Searching crystals that contain phosphorus for a target mean nearest-neighbour distance

Among 10 crystals that contain phosphorus, we seek one whose mean nearest-neighbour distance is 1.96 Å within 0.02 Å, calculating candidates one by one with PBE+rVV10L in VASP.

The search can draw on the mean atomic mass, which is known for every candidate:

| candidate | structure | mean atomic mass (u) |
|---|---|---|
| InP3 | R-3m | 51.94 |
| BP | zinc blende | 20.89 |
| WP | WC type | 107.41 |
| SnP | rock salt | 74.84 |
| ZrZnP | P-62m | 62.53 |
| GeP3 | R-3m | 41.39 |
| SiPbP2 | R3m | 74.31 |
| TaNbMoP3 | P-6 | 77.12 |
| ZrMoP2 | Imm2 | 62.28 |
| BP | wurtzite | 20.89 |

Earlier results show a trend among crystals that contain phosphorus: the mean atomic mass and the mean nearest-neighbour distance mostly rise together, so a higher mean atomic mass points to a larger mean nearest-neighbour distance. The candidates are chosen accordingly. The search opens with GeP3, at 2.30 Å. This is too high, so a crystal with a lower mean atomic mass is next: BP (zinc blende), with 20.89 u. It gives 1.97 Å. This is the crystal that matches 1.96 Å, found after two runs.